## Choice of the strain along [100] under uniaxial stress for a given transverse strain of Ni3Cu3Sn2 (Pm)

Calculations with PBEsol in the unnamed plane-wave code are used to find at which strain along [100] under uniaxial stress the transverse strain of Ni3Cu3Sn2 (Pm) comes to 0.74 %, within 0.07 %. The choice of setting is limited to -2, -1, +1 and +2 %.

The first run, at +1 %, gives -0.36 %.

So far the value is too low. We know that a crystal that is stretched in one direction usually shrinks across it. The search therefore moves to -1 % and obtains 0.37 %.

From a straight line through the last two points, the target lies at about -2.0 %. The run at -2 % gives 0.75 %.

This is within the tolerance, so the search ends.